Which biaxial strain in the (100) plane gives Si3Ge (P-4m2) the density I want

I wanted the biaxial strain in the (100) plane at which Si3Ge (P-4m2) has a density of 3.203 g/cm³, to within 0.007 g/cm³. To find it, I ran Tersoff in LAMMPS 22 Jul 2025. I have -1, 0, +1 and +2 % to choose from when setting up runs, and nothing in between.

First run: +1 %, result 3.111 g/cm³. The result so far is too low. Since stretching a crystal usually lowers its density, I moved to 0 %, which gives 3.155 g/cm³. Drawing a straight line through the last two results puts the target near -1.1 %. So next is -1 %, giving 3.200 g/cm³. That is within the tolerance, so the search ends here.